Band gap of Si3Sn3N8 (Pm) tuned by share of Sn replaced by Ge

The question was at which share of Sn replaced by Ge the band gap of Si3Sn3N8 (Pm) came to 3.1 eV, within 0.1 eV. This was answered by r2SCAN calculations in VASP 6.6.1. We could run the calculations at 0, 33.3, 66.7 and 100 %, and at no other settings.

Started at 100 %. Result: 3.8 eV. The result of the first run, made at an end of the range of settings, was too high. That left only the settings on one side. 33.3 % was tried next and gave 2.4 eV. The last two results, joined by a straight line, put the target near 67 %. The next run was at 66.7 %, the closest available, and gave 3.1 eV. This result was close enough to the target of 3.1 eV, within the tolerance, and the search was finished.